The question is which of 13 films that contain tellurium reaches an ionisation energy of 5.51 eV to within 0.04 eV. Candidates are calculated one after another with PBE in the unnamed code. The candidates and their mean nearest-neighbour distance, as obtained in earlier calculations, are set out below.

| candidate | crystal structure | film | mean nearest-neighbour distance (Å) |
|---|---|---|---|
| Hg5Te2S3(11-20) | R3m | 4.4 Å | 2.54 |
| Sb2As2Te3S3(010) | C2/m | 6.0 Å | 2.51 |
| Cd6TeSe2S3(10-10) | P31m | 6.5 Å | 2.55 |
| MgHgTeSe(11-20) | R3m | 9.0 Å | 2.66 |
| CdHg2Te2Se(11-20) | P3m1 | 4.6 Å | 2.71 |
| SnPb4Te2S3(010) | I4mm | 12.5 Å | 2.86 |
| Ge2Sb2Te5(010) | Cm | 12.2 Å | 2.80 |
| Pb4TeSeS2(11-20) | R3m | 8.8 Å | 2.83 |
| Hg5Te3Se2(11-20) | R3m | 4.6 Å | 2.70 |
| Be3CdTe2S2(11-20) | R3m | 7.8 Å | 2.24 |
| Zn3Cd3TeSe3S2(10-10) | P31m | 18.9 Å | 2.46 |
| ZnBe3TeSe2S(010) | Cm | 3.8 Å | 2.15 |
| ZnTe(110) | zinc blende | 13.1 Å | 2.64 |

Earlier work on films that contain tellurium shows that a larger mean nearest-neighbour distance is mostly found together with a lower ionisation energy, and this is used to direct the search. First to be calculated is Be3CdTe2S2(11-20), with 5.44 eV. Since the value lies below the target, ZnBe3TeSe2S(010) is chosen for its smaller mean nearest-neighbour distance of 2.15 Å. Its result is 5.54 eV. That identifies the crystal in question, and the search stops here.